# A search of crystals that contain oxygen for a given maximum zone-centre phonon frequency without LO shift

Among 12 crystals that contain oxygen, which has a maximum zone-centre phonon frequency without LO shift of 3198.6 cm⁻¹, within 100.0 cm⁻¹? We calculate the maximum zone-centre phonon frequency without LO shift for one candidate after another with rVV10 in the unnamed plane-wave code.

Each candidate's mean atomic mass, known in advance, is given below.

| candidate | mean atomic mass (u) |
|---|---|
| W2MoO6 (P3m1) | 62.18 |
| GaInO3 (Cmc2_1) | 46.51 |
| H10C15O2 (P-1) | 8.23 |
| NiCuH4O4 (P-1) | 19.03 |
| H3C4O (P2_1/c) | 8.38 |
| PbO (P4/nmm) | 111.60 |
| GeSnO2 (P4/nmm) | 55.83 |
| Ba2TaBiO6 (Pmm2) | 76.06 |
| Ba2NbBiO6 (Pmm2) | 67.25 |
| V2O5 (P2_1/m) | 25.98 |
| WMoO6 (Pmc2_1) | 46.97 |
| ZnGeSn2O4 (P4/nmm) | 54.93 |

Earlier results for crystals that contain oxygen show that those with a higher mean atomic mass mostly have a lower maximum zone-centre phonon frequency without LO shift. This guides the choice of the next candidate. The first candidate is PbO. Its maximum zone-centre phonon frequency without LO shift comes out as 386.4 cm⁻¹. This is too low, so a crystal with a lower mean atomic mass is tried next: GaInO3, whose mean atomic mass is 46.51 u. It gives 667.8 cm⁻¹. The result is below target, so a lower mean atomic mass is called for. H3C4O has 8.38 u and comes out at 3202.1 cm⁻¹. This crystal is the one sought, and the search ends.